**Volume per atom of ScS (rock salt) as a function of share of S replaced by Se**

The aim is to establish the share of S replaced by Se for which the volume per atom of ScS (rock salt) lies within 0.1 Å³ of 17.0 Å³. To this end, runs at several settings were made with PET-OMAD-S in UPET. It should be understood that results can be obtained solely at 0, 25, 50, 75 and 100 %.

At 25 %, the starting point, the result is 17.7 Å³.
The value exceeds the target. One run alone does not indicate the direction of change, so a further run follows at 0 %, giving 17.0 Å³.
The result is thus close enough to the target, and the search is complete after two runs.